Which of these 12 crystals of three elements reaches an effective electron mass of 0.664 mₑ, within 0.040 mₑ? We find out by running LDA in Quantum ESPRESSO on one candidate after another. The crystal structures had been relaxed beforehand, using PBEsol. Earlier calculations give us the band gap of every candidate, listed below.

| candidate | band gap (eV) |
|---|---|
| ScAlO3 (R3m) | 3.99 |
| CuScO2 (R-3m) | 2.17 |
| Al4AsP3 (P-4m2) | 1.26 |
| MgCdSe2 (P3m1) | 1.14 |
| Au2GeS3 (Fdd2) | 0.55 |
| Cs3I2Br (P4/mmm) | 3.60 |
| CdPbS2 (R-3m) | 0.65 |
| NaLaSe2 (R-3m) | 2.01 |
| Hf2SiN4 (Cc) | 2.22 |
| Al2AsP (R3m) | 1.26 |
| GaBN2 (P3m1) | 3.40 |
| HfSiC2 (P3m1) | 1.19 |

Earlier results give a guide for crystals of three elements: when the band gap is larger, the effective electron mass is mostly larger as well.

1. The first candidate, Al4AsP3, comes out at 0.307 mₑ.
2. Since the result is below the target, we pick Hf2SiN4, with a larger band gap of 2.22 eV. Result: 1.310 mₑ.
3. Since the result is above the target, we pick NaLaSe2, with a smaller band gap of 2.01 eV. Result: 0.552 mₑ.
4. Drawing a straight line through the two latest results, we expect the target near a band gap of 2.04 eV. We take CuScO2 (2.17 eV) and get 0.652 mₑ.

So this is the crystal we wanted, and the search ends here.